Calculations with PBE in VASP determine the maximum zone-centre phonon frequency without LO shift of 10 crystals with the Heusler structure that contain silicon, one at a time, until one comes to 216.1 cm⁻¹, within 2.0 cm⁻¹. The table lists the mean nearest-neighbour distance of each candidate from earlier calculations.

| candidate | mean nearest-neighbour distance (Å) |
|---|---|
| VCo2Si | 2.46 |
| Co2RuSi | 2.50 |
| FeNi2Si | 2.45 |
| FeRu2Si | 2.56 |
| Mn2FeSi | 2.42 |
| FeCo2Si | 2.43 |
| Ru2SiGe | 2.59 |
| Ru2ReSi | 2.62 |
| CrCo2Si | 2.44 |
| Ru2SiAs | 2.61 |

Earlier results for crystals with the Heusler structure that contain silicon show that those with a larger mean nearest-neighbour distance mostly have a lower maximum zone-centre phonon frequency without LO shift. This trend guided the choice of candidates. FeNi2Si comes first and gives a maximum zone-centre phonon frequency without LO shift of 278.0 cm⁻¹. The target lies below this value, so Ru2SiGe, at a larger mean nearest-neighbour distance of 2.59 Å, is calculated next: 260.6 cm⁻¹. The result exceeds the target. Ru2ReSi, whose mean nearest-neighbour distance is larger at 2.62 Å, follows and gives 215.8 cm⁻¹. The search ends with this crystal, which meets the target of 216.1 cm⁻¹ after three runs.